Target: a density of 4.289 g/cm³ for SiSn (wurtzite), to within 0.010 g/cm³, by varying the biaxial strain in the (0001) plane. Calculations were done with GFN1-xTB in tblite. Only 0, +1, +2 and +3 % can be used as settings for the runs.

The first run, at +3 %, gives 4.263 g/cm³. The value so far is too low. Since stretching a crystal usually lowers its density, the next run uses +2 %, which gives 4.319 g/cm³. 4.289 g/cm³ falls between the results for +2 % and +3 %, two adjacent settings, but neither result is within the tolerance, so no setting qualifies. The best is +3 %, with 4.263 g/cm³. A straight line between them meets the target at roughly +2.5 %.